### Finding the pressure that gives Ca3NCl3 (Pm-3m) a target volume per atom

The goal is a volume per atom of 21.37 Å³, within 0.04 Å³, for Ca3NCl3 (Pm-3m), and the setting we vary is the pressure. All runs use PBE+D3(BJ) in VASP. Because runs can only be done at 0, 0.5, 1 and 2 GPa, the question has to be settled at one of these settings.

At 0 GPa, the first calculation yields 21.75 Å³. Our current value is too high. Physics points the way here: pressure lowers the volume per atom. Following that, we moved to 1 GPa and obtained 21.38 Å³. This meets the tolerance, and the search is finished.